Calculations with VASP 6.6.1 at the r2SCAN level are employed to determine the pressure at which the density of Li2AuGe (F-43m) equals 8.31 g/cm³ within 0.02 g/cm³. Only the settings 0, 1.5, 3 and 4.5 GPa are accessible to the calculations, which restricts the comparison to these points.

Starting at 0 GPa, one obtains 8.01 g/cm³. The result so far was too low, and since pressure raises the density, the next run used 3 GPa, which gave 8.32 g/cm³. As this result falls within the tolerance around the target of 8.31 g/cm³, the search stopped at this point.